**Selecting among crystals of four elements by effective electron mass**

Which of 9 crystals of four elements has an effective electron mass of 0.454 mₑ, within 0.020 mₑ? The effective electron mass is determined for one candidate at a time with VASP 6.6.1 using RPBE. All crystals were first relaxed at the PBEsol level, and these structures were then used throughout. The minimum direct gap of each candidate is known from earlier calculations and is listed in the following table.

| candidate | minimum direct gap (eV) |
|---|---|
| CsTiCuN2 (P-4m2) | 1.1 |
| Ba3CaNb2O9 (P6_3/mmc) | 3.3 |
| Y6ScGaN8 (C2/m) | 0.7 |
| YSc2In2N5 (R-3m) | 1.9 |
| BaSrBi4O12 (P2/m) | 1.6 |
| CsRbPb2I6 (P4/mmm) | 1.3 |
| K2NbSbO6 (Pmm2) | 1.5 |
| ZnCdSn2O6 (R3) | 1.5 |
| Ba3HfTi2O9 (P4mm) | 2.0 |

For crystals of four elements, earlier results show that the minimum direct gap and the effective electron mass mostly rise together, with a larger minimum direct gap usually coinciding with a larger effective electron mass, and the search made use of this.

Calculated first, Ba3HfTi2O9 has an effective electron mass of 0.660 mₑ. The value lies above the target, which points to a candidate whose minimum direct gap is smaller. For K2NbSbO6, with 1.5 eV, the result is 0.246 mₑ. Drawing a straight line through the two most recent results places the target at a minimum direct gap of roughly 1.8 eV, which leads to YSc2In2N5 (1.9 eV) and a result of 0.594 mₑ. The linear estimate points to a minimum direct gap of about 1.7 eV, and among the crystals still available BaSrBi4O12, at 1.6 eV, lies closest. It gives 0.442 mₑ. After four runs, BaSrBi4O12 is found to meet the target, with 0.442 mₑ.